**Which biaxial strain in the (110) plane brings the density of states near the Fermi level of Ta (bcc) to its target value**

The question for this part of the work was at what biaxial strain in the (110) plane the density of states near the Fermi level of Ta (bcc) comes to 1.31 states/eV per atom, within 0.01 states/eV per atom. We answered it with r2SCAN calculations in VASP. Our runs are restricted to 0, +1.5, +3 and +4.5 %, which means any answer must come from among these points.

We began at 0 % and obtained 1.28 states/eV per atom.

Since the first result was too low and had come from a setting at the edge of the range, every remaining candidate lay on a single side of it. The search moved to +1.5 %, and this run gave 1.31 states/eV per atom. Since this is within the tolerance, the search was complete.